**Matching a wanted band gap among crystals of four elements**

This section looks for one among 11 crystals of four elements with a band gap of 0.74 eV, within 0.09 eV. Candidates are calculated one at a time with r2SCAN in GPAW. All structures had first been relaxed with PBE.

The following table gives the mean atomic mass of every candidate. This property is known in advance.

| candidate | structure | mean atomic mass (u) |
|---|---|---|
| Cs2InAuBr6 | Fm-3m | 106 |
| Li2TaSbO6 | P4/m | 41 |
| Al10SbAsP8 | Pm | 36 |
| TaMnAlNi | F-43m | 80 |
| Na2YTe2F | Cmmm | 68 |
| ScAlBi2O6 | P4/mmm | 59 |
| TiAlNiRu | P4mm | 59 |
| Pb4Te2SeS | Pm | 149 |
| Al2Ga2AsP3 | Cm | 45 |
| Ga4SbAsP2 | Cm | 67 |
| LaYSc2O6 | R32 | 41 |

Among crystals of four elements, the mean atomic mass and the band gap mostly move in opposite directions. So a higher mean atomic mass points to a smaller band gap. This guides the next choice. The search begins with LaYSc2O6, which gives 4.55 eV. This is too high. So the next candidate should have a higher mean atomic mass. It is Pb4Te2SeS, with a mean atomic mass of 149 u. It gives 0.77 eV. This is the crystal that was looked for. The search ends here.